### Searching among crystals of space group Immm for a particular Fermi velocity

Among 11 crystals of space group Immm, I looked for a Fermi velocity of 10.25 ×10⁵ m/s to within 0.30 ×10⁵ m/s, calculating one candidate at a time with PBE in SIESTA. I started from earlier calculations, which provide the mean nearest-neighbour distance of every candidate, as listed below.

| candidate | mean nearest-neighbour distance (Å) |
|---|---|
| Pt2Rh | 2.76 |
| Pt2Ir | 2.76 |
| VNi2 | 2.52 |
| VPt2 | 2.70 |
| GaSb | 2.90 |
| Pt2Os | 2.73 |
| Pt2W | 2.75 |
| Pt2Ru | 2.73 |
| CrNi2 | 2.46 |
| Ni2Mo | 2.54 |
| Ag2Pd | 2.86 |

To pick the next candidate, I leaned on a pattern seen in earlier results for crystals of space group Immm: where the mean nearest-neighbour distance is larger, the Fermi velocity is mostly higher as well. The first candidate is Pt2Os, and its Fermi velocity comes out as 3.42 ×10⁵ m/s. The value is too low, so the next candidate has a larger mean nearest-neighbour distance: GaSb, at 2.90 Å, giving 11.99 ×10⁵ m/s. Drawing a straight line through the last two results, I expect the target near a mean nearest-neighbour distance of 2.87 Å. The closest candidate left is Ag2Pd, at 2.86 Å, which gives 10.21 ×10⁵ m/s. So this is the crystal the search was meant to find.